Ionisation energy among films with (010) faces that contain hydrogen

Using HSE06 in VASP 6.6.1, the ionisation energy of 9 films with (010) faces that contain hydrogen is calculated one candidate at a time until one lies within 0.1 eV of 4.9 eV. The structures used here had been relaxed with PBEsol in a previous step.

The following table gives each candidate with its band gap, taken from earlier calculations.

| candidate | crystal structure | film | band gap (eV) |
|---|---|---|---|
| CsHClF(010) | Ima2 | 6.9 Å | 6.42 |
| CaH2(010) | Pnma | 5.3 Å | 3.94 |
| SrCaH4(010) | – | 14 Å, H at the surface | 3.50 |
| NaHO(010) | P2_1/m | 10.1 Å | 3.97 |
| SiGe3H(010) | – | 13 Å, H-capped, H at the surface | 1.06 |
| Sr2Ca2H7F(010) | – | 14 Å, F at the surface | 3.46 |
| Sr2Ca2H7Cl(010) | – | 14 Å, Cl at the surface | 4.22 |
| Sr2Ca2H7Br(010) | – | 14 Å, Br at the surface | 4.23 |
| KHS(010) | P2_1/m | 12.2 Å | 4.22 |

Earlier results for films with (010) faces that contain hydrogen show that those with a larger band gap mostly have a higher ionisation energy. This trend guides the choice of candidates. The search begins with SiGe3H(010). Its ionisation energy is 4.7 eV. Below the target, the search moves to a larger band gap and takes Sr2Ca2H7F(010) (3.46 eV). This gives 4.4 eV. Sr2Ca2H7F(010) does not follow the expected trend: its result moved away from the target. Other factors besides the band gap matter, and further candidates are calculated. Being below the target, this calls for a larger band gap. CaH2(010), at 3.94 eV, gives 4.9 eV. This crystal satisfies the tolerance and is the one looked for, and the search concludes after three runs.